Which of 13 crystals that contain tungsten has a minimum direct gap of 1.22 eV, within 0.02 eV? We calculated the minimum direct gap with PBE+D3(BJ) in VASP, one candidate at a time. For each candidate, the volume per atom is known from earlier calculations, as shown in the following table.

```
candidate         volume per atom (Å³)
W2Se3S (Pmc2_1)                 19.283
WMoTe2Se2 (Imm2)                22.072
W2TeSe3 (P2_1/m)                21.075
WMo2Se6 (Cm)                    19.764
WMo3S8 (Pmm2)                   17.304
W2TeSe3 (Pmn2_1)                21.052
WMoSe4 (P-6m2)                  19.804
W3MoSe8 (Pmm2)                  19.837
W3MoSe2S6 (Imm2)                18.032
W2Mo2Se5S3 (Cm)                 18.852
WS3 (P4/mbm)                    34.133
WMo2Se2S4 (Cm)                  18.104
WMoSe2S2 (R3m)                  18.506
```

We guided the choice by a trend seen in earlier results for crystals that contain tungsten. Those with a larger volume per atom mostly show a smaller minimum direct gap.

We began with WMo2Se2S4, which gives 1.37 eV. The result exceeds the target. W2TeSe3 (P2_1/m), with its larger volume per atom of 21.075 Å³, gives 0.99 eV. A linear estimate places the target near a volume per atom of 19.277 Å³. The closest remaining candidate is W2Se3S, with 19.283 Å³, which gives 1.15 eV. The linear estimate for the volume per atom is 18.499 Å³. Among those left, WMoSe2S2 is closest, at 18.506 Å³. Its value is 1.49 eV. The value is too high. The next candidate, W2Mo2Se5S3, has a larger volume per atom of 18.852 Å³ and gives 1.22 eV. This is the crystal that was sought.